# Selecting from crystals that contain molybdenum by density

Among 11 crystals that contain molybdenum, which has a density of 11.55 g/cm³, within 0.30 g/cm³? To find out, we calculated the density of one candidate at a time with r2SCAN in VASP. The table below lists the mean atomic mass of each candidate, which is already known.

```json
[
  {"candidate": "MgCdMo2O8 (P2)", "mean atomic mass (u)": 38.1},
  {"candidate": "TiNbMoSi6 (P2)", "mean atomic mass (u)": 45.0},
  {"candidate": "NiMo2 (I4/mcm)", "mean atomic mass (u)": 83.5},
  {"candidate": "NbMoN2 (P-3m1)", "mean atomic mass (u)": 54.2},
  {"candidate": "Hf3Ti2MoN6 (C2/m)", "mean atomic mass (u)": 67.6},
  {"candidate": "WMo2 (I4/mmm)", "mean atomic mass (u)": 125.2},
  {"candidate": "TiTaMo2 (P4/mmm)", "mean atomic mass (u)": 105.2},
  {"candidate": "IrMo (P-3m1)", "mean atomic mass (u)": 144.1},
  {"candidate": "MoSiGe (Fdd2)", "mean atomic mass (u)": 65.6},
  {"candidate": "ZrHfMo4N6 (C2/m)", "mean atomic mass (u)": 61.5},
  {"candidate": "HfTi2MoSi4 (Pmm2)", "mean atomic mass (u)": 60.3}
]
```

For crystals that contain molybdenum, earlier results indicate that the density is mostly higher where the mean atomic mass is higher. The choice of candidates follows this trend. A first calculation for TiNbMoSi6 gives 5.36 g/cm³. The value lies below the target. A crystal with a higher mean atomic mass is therefore next: TiTaMo2, whose mean atomic mass is 105.2 u. It gives 10.75 g/cm³. The linear estimate based on the last two results is a mean atomic mass of about 114.1 u. We therefore calculated WMo2, whose mean atomic mass of 125.2 u is the closest among those left, and obtained 13.18 g/cm³. After three runs, the search was stopped without a match. Read together with the selection rule, the computed values point to a mean atomic mass between 105.2 u and 125.2 u, but none of the remaining candidates lies in that range. Of all results, that of TiTaMo2 came closest, at 10.75 g/cm³.